Screening crystals that contain nitrogen by effective electron mass

Among 11 crystals that contain nitrogen, we look for one with an effective electron mass of 0.830 mₑ ± 0.030 mₑ. Candidates are calculated one by one with r2SCAN in VASP. Earlier calculations give the minimum direct gap of each candidate:

```
candidate          minimum direct gap (eV)
Al4GaP4N (Imm2)                       1.02
MgWN2 (P6_3/mmc)                      1.86
BN (wurtzite)                         8.96
KTeCN (Pbcm)                          3.27
In2BN3 (P3m1)                         0.51
SiC2N4 (Pn-3m)                        4.82
Ga5BN6 (R3)                           2.77
Sc2AlIn2N5 (R-3m)                     2.34
HgN2 (C2/m)                           1.19
Al4PN3 (Cm)                           0.90
ScIn2N3 (P-3m1)                       1.62
```

In earlier results for crystals that contain nitrogen, minimum direct gaps and effective electron masses mostly rise together. A larger minimum direct gap thus suggests a larger effective electron mass.

Al4PN3 is calculated first and gives 0.285 mₑ.

The result is below the target. A larger minimum direct gap is needed, so SiC2N4 (4.82 eV) comes next and gives 1.213 mₑ.

The last two results give a linear estimate of about 3.20 eV for the minimum direct gap. Among the rest, KTeCN (3.27 eV) is nearest. It gives 0.838 mₑ.

This matches the target of 0.830 mₑ, so this crystal is the one sought. The search ends after three runs.